To find which of 11 crystals that contain tin had a volume per atom of 30.16 Å³ (tolerance 0.50 Å³), I calculated the volume per atom candidate by candidate using UPET with PET-OMAD-S. The mean atomic mass of each candidate was already known and is listed below.

| candidate | structure | mean atomic mass (u) |
|---|---|---|
| CsRbSnI2Br4 | I-4m2 | 101.17 |
| Sn3Bi2 | Pn-3m | 154.82 |
| Sn5Bi3 | R3m | 152.56 |
| CaIn2Sn | P4/mmm | 97.11 |
| SnO2 | R32 | 50.24 |
| Ba2ZrSnO6 | Fm-3m | 58.06 |
| SiGeSn | Cm | 73.14 |
| Ge5Sn2Te7 | C2/m | 106.70 |
| Si5Sn3 | Cm | 62.07 |
| SnPbSe2 | P4/mmm | 120.96 |
| CdSnSbBr | Pmmn | 108.20 |

In earlier results for crystals that contain tin, the volume per atom was mostly larger when the mean atomic mass was higher, which I used to pick the next candidate.

I started with Si5Sn3, which gave 24.91 Å³.

Since the value was too low, I went for CaIn2Sn, with a higher mean atomic mass of 97.11 u. It came out at 25.09 Å³.

That was too low, so I took a crystal with a higher mean atomic mass next: SnPbSe2, with a mean atomic mass of 120.96 u. It gave 27.43 Å³.

A straight line through the last two results put the target at a mean atomic mass of about 148.78 u. Of the crystals left, Sn5Bi3 came nearest (152.56 u), and it gave 29.99 Å³.

Since that was close enough to 30.16 Å³, this crystal was the one sought.